**Search for the biaxial strain in the (10-10) plane that gives CoPd (R-3m) a target strain normal to the plane**

The question is at which biaxial strain in the (10-10) plane the strain normal to the plane of CoPd (R-3m) reaches −0.67 %, within 0.10 %. Calculations with PBEsol in Quantum ESPRESSO answer it. Calculations can be performed at -1.5, -0.75, +0.75 and +1.5 % and at no other setting.

At +1.5 %, the first run gives −1.21 %. The last result was too low. It follows from physics that a crystal that is stretched in a plane usually gets thinner across it. The search accordingly proceeds to +0.75 %. The run gives −0.64 %. This lies within the tolerance. The search ends after two runs.